# Finding the pressure that gives KScTi2O6 (I-42m) the wanted lattice parameter c

The goal is a lattice parameter c of 7.7615 Å for KScTi2O6 (I-42m), within 0.0040 Å. We vary the pressure and calculate each setting with PBEsol in VASP 6.6.1. The workflow accepts only 0, 3, 6 and 12 GPa as settings, so the answer has to come from this list.

We begin with 0 GPa, which gives 7.7964 Å. With the value too high, we turn to 3 GPa, because pressure usually shortens the lattice parameters. This run gives 7.7747 Å.

The linear estimate from the last two runs points to about 4.8 GPa, so we run the nearest setting, 6 GPa, and get 7.7540 Å. The search ends without a match. The neighbouring settings 3 GPa and 6 GPa bracket 7.7615 Å, yet both results miss the tolerance. 6 GPa comes closest at 7.7540 Å, and linear interpolation between the two puts the target at about 4.9 GPa.